**Screening films that contain aluminium for a particular ionisation energy**

Here, 11 films that contain aluminium are candidates for an ionisation energy of 2.9 eV, with a tolerance of 0.1 eV. Their ionisation energies are calculated singly with r2SCAN, run in VASP 6.6.1, until one fits. The atomic positions and cell shapes come from a prior relaxation at the PBE level. Each candidate's band gap is known from earlier work of this kind and is shown in the following table.

\begin{tabular}{lrrr}
\hline
candidate & crystal structure & film & band gap (eV) \\
\hline
AlBN2(010) & – & 10 Å, Al at the surface & 2.45 \\
Sc3Al2InN6(11-20) & – & 9 Å, In at the surface & 0.68 \\
Al4InSb5(11-20) & R3m & 4.5 Å & 1.63 \\
AlSb(110) & zinc blende & 19.8 Å & 0.92 \\
GaAlP2(11-20) & R3m & 7.8 Å & 1.65 \\
Al2InSb2As(11-20) & P3m1 & 8.7 Å & 1.13 \\
Al3Ga2As5(100) & – & 8 Å, As at the surface & 1.47 \\
Al3GaPN3(11-20) & P3m1 & 8.3 Å & 0.96 \\
AlIn4As4P(11-20) & R3m & 4.3 Å & 2.00 \\
Al2GaSb2As(11-20) & P3m1 & 8.6 Å & 1.08 \\
Al2B5N7(110) & – & 9 Å, Al at the surface & 0.49 \\
\hline
\end{tabular}

In films that contain aluminium, as earlier calculations show, a larger band gap mostly coincides with a higher ionisation energy. The search takes this tendency as its guide. Calculated first, Al4InSb5(11-20) has an ionisation energy of 5.3 eV. The result exceeds the target, and the search turns to a smaller band gap. The choice is Al2B5N7(110), at 0.49 eV, which yields 2.9 eV. This is the crystal the search was meant to find, and it took two runs to reach it.